I need the share of Fe replaced by Co at which VFe3N (P4/mmm) has a density of 7.666 g/cm³, with a tolerance of 0.030 g/cm³. To find it I ran MACE-MPA-0 calculations in MACE at several settings. Only the following settings can be run: 0, 33.3, 66.7, 83.3 and 100 %.

At 33.3 % the result is 7.292 g/cm³. That is too low, and one run does not tell me which direction to go, so I tried 0 % next. It gives 7.070 g/cm³. The straight line through the last two results meets the target at about 89 %. At 83.3 %, the closest setting, the result is 7.682 g/cm³. The result is within tolerance of the target, so no further runs are needed. Total: three runs.